Biaxial strain in the (001) plane required for a given volume per atom of CoNi2PdSi4 (Pm)

For CoNi2PdSi4 (Pm), the biaxial strain in the (001) plane is adjusted until the calculated volume per atom lies within 0.04 Å³ of 12.85 Å³. All runs use MS-B86bl in VASP. Runs can be performed at -3, -1.5, 0, +1.5 and +3 %, and at no other setting.

The first run, at +1.5 %, gives 12.67 Å³.

The setting +3 % is chosen next, since the value so far is too low and stretching a crystal usually gives it more volume. The calculation at +3 % gives 12.87 Å³.

The deviation from 12.85 Å³ is within the tolerance. The search is complete after two runs.